# Finding the share of P replaced by Te at which Na3AlP2 (Ibam) reaches a target lattice parameter b

Which share of P replaced by Te gives Na3AlP2 (Ibam) a lattice parameter b of 13.2154 Å? We accept results within 0.0100 Å. The calculations use UPET 0.3.1 with PET-OMat-S+D3(BJ). The choice is limited to 0, 6.25, 12.5 and 25 %. A run at a setting in between is not possible.

At 12.5 %, the first run gives 13.3511 Å. This lies above the target. A second run at 6.25 % shows the direction. It gives 13.2444 Å.

Still not there. We continue in the same direction to 0 %, which gives 13.1778 Å. There is no setting between 0 % and 6.25 %. The target, 13.2154 Å, falls between their results, but neither is close enough. The best we can do is 6.25 %, which gives 13.2444 Å. If the value changed linearly between the two, it would reach the target at about 3.5 %.